The question is which of 10 crystals that contain arsenic has a volume per atom of 24.6 Å³, within 0.2 Å³. To answer it, the volume per atom is calculated with GFN1-xTB in tblite, one candidate after the other.

The table below lists the mean atomic mass of each candidate, which is already known.

```json
[
  {"candidate": "Al4Ga2As3P2N", "structure": "Cm", "mean atomic mass (u)": 45.7},
  {"candidate": "AlGaIn2As2P2", "structure": "Cm", "mean atomic mass (u)": 67.3},
  {"candidate": "In4SbAsP2", "structure": "P1", "mean atomic mass (u)": 89.7},
  {"candidate": "Al2InAs2P", "structure": "I-4m2", "mean atomic mass (u)": 58.3},
  {"candidate": "Al3BAs2P2", "structure": "P3m1", "mean atomic mass (u)": 37.9},
  {"candidate": "Ga2AsP", "structure": "R3m", "mean atomic mass (u)": 61.3},
  {"candidate": "Ga3In4As2P5", "structure": "R3m", "mean atomic mass (u)": 69.5},
  {"candidate": "Al5AsP4", "structure": "Imm2", "mean atomic mass (u)": 33.4},
  {"candidate": "AlGa5SbAs5", "structure": "P3m1", "mean atomic mass (u)": 72.7},
  {"candidate": "AlB4As4N", "structure": "R3m", "mean atomic mass (u)": 38.4}
]
```

The choice here is guided by earlier results for crystals that contain arsenic: a higher mean atomic mass mostly comes with a larger volume per atom.

1. For Al2InAs2P, the first candidate, the calculated volume per atom is 23.3 Å³.
2. The value falls short of the target, so the next choice is AlGaIn2As2P2, whose mean atomic mass is higher at 67.3 u. Its result is 23.9 Å³.
3. A linear estimate from the last two results places the target near a mean atomic mass of 77.8 u. The closest remaining candidate is AlGa5SbAs5 (72.7 u), which yields 24.5 Å³.

The result is close enough to 24.6 Å³, so this crystal is the one the search was looking for.